Locating a given volume per atom among crystals of space group I-4 that contain tellurium

Out of 10 crystals of space group I-4 that contain tellurium, the search looks for one with a volume per atom of 32.57 Å³ ± 0.30 Å³. Each candidate is calculated in turn with PET-OMAD-S in UPET 0.3.1.

The mean atomic mass, known for all candidates, is given in the table below.

| candidate | mean atomic mass (u) |
|---|---|
| Ga2HgTe4 | 121.49 |
| InTlTeS4 | 82.15 |
| Cu2SnPbTe4 | 120.43 |
| Li2SnPbTe4 | 106.27 |
| CdCu2GeTe4 | 102.82 |
| Ag2SnPbTe4 | 131.51 |
| Ga2CdTe4 | 108.89 |
| AlGaAg2Te4 | 102.86 |
| Au2SnPbTe4 | 153.78 |
| GaInHgTe4 | 127.93 |

In earlier results for crystals of space group I-4 that contain tellurium, the volume per atom was mostly larger when the mean atomic mass was higher. This tendency is used to select among the candidates.

The first candidate is Ag2SnPbTe4, with a volume per atom of 35.73 Å³.

The value is above the target. Next comes a crystal with a lower mean atomic mass: Ga2CdTe4, at 108.89 u. Its result is 31.31 Å³.

A straight line through the last two results puts the target at a mean atomic mass of about 115.34 u. Of the remaining candidates, Cu2SnPbTe4 comes nearest (120.43 u) and gives 32.03 Å³.

On a straight line through the last two points, the target corresponds to a mean atomic mass of approximately 129.08 u. The nearest remaining crystal, GaInHgTe4 (127.93 u), gives 32.43 Å³.

The result is close enough to 32.57 Å³, so this is the crystal that was looked for. The search took four runs.